At which pressure does the minimum direct gap of Sr2ZrSnO6 (Pmm2) reach 3.426 eV, within 0.030 eV? We answer this with PBEsol calculations in VASP. Calculations can be done at 0, 4, 8 and 12 GPa only.

At 0 GPa, the first run gives 2.965 eV.

The first run used a setting at one end of the range. Its result was too low. Only settings on one side remain, so the next run uses 8 GPa. It gives 3.408 eV.

This value is within the tolerance of the target. The search took two runs in total.